### Choice of a crystal with a prescribed ionisation energy from films with (110) faces that contain oxygen

Which of 9 films with (110) faces that contain oxygen comes to an ionisation energy of 5.798 eV, within 0.100 eV? Calculations with PBEsol in GPAW 26.7.0, made one candidate at a time, answer this. I list below the mean nearest-neighbour distance of the candidates, as known from earlier calculations.

```
candidate      crystal structure    film  mean nearest-neighbour distance (Å)
Mg2CdO3(110)              I4/mmm   8.9 Å                               2.1258
GeSnO4(110)               I4_1md   4.6 Å                               1.8806
Sc2Si2O7(110)               C2/m  15.2 Å                               1.7179
CdO(110)             zinc blende   3.6 Å                               2.0727
SrO(110)               rock salt   7.2 Å                               2.3714
Cu4SO(110)                 P-43m   6.4 Å                               1.9353
TiO2(110)                 rutile  13.0 Å                               1.8679
TaBiO4(110)             I4_1/amd  10.5 Å                               1.9218
SnO2(110)                 rutile  10.1 Å                               2.0230
```

The choice was guided by earlier results for films with (110) faces that contain oxygen, in which a larger mean nearest-neighbour distance mostly came with a lower ionisation energy. A first calculation for SnO2(110) gave 7.314 eV. To bring the value down, I chose Mg2CdO3(110), whose mean nearest-neighbour distance is larger at 2.1258 Å. Its result was 4.643 eV. I estimated the required mean nearest-neighbour distance at about 2.0813 Å with a straight line through the last two points. CdO(110), at 2.0727 Å, was the closest match left and gave 5.759 eV. With this result inside the tolerance, this crystal is the one sought, found after three runs.